**How the strain along [110] under uniaxial stress controls the minimum direct gap of NbAlPb2O6 (P4/mmm)**

Using FLEUR MaX-R8.1 and PBE, we look for the strain along [110] under uniaxial stress at which the calculated minimum direct gap of NbAlPb2O6 (P4/mmm) equals 0.892 eV, allowing a deviation of 0.005 eV. Keep in mind that runs are available only at 0, +1, +2 and +3 %, so the answer has to be one of these values.

We begin with a run at 0 %, which gives 0.954 eV. Since the first run already sat at an end of the range and came out too high, the search can only move the other way. +1 % gives 0.927 eV. The linear estimate based on the last two runs is about +2.3 %. Since +2 % is the nearest setting we have, we run there and find 0.894 eV. The result is within the accepted tolerance, so we can stop.

The table below lists every run described above, in the order in which it was carried out.

| strain (%) | minimum direct gap (eV) |
|---|---|
| 0 | 0.954 |
| 1 | 0.927 |
| 2 | 0.894 |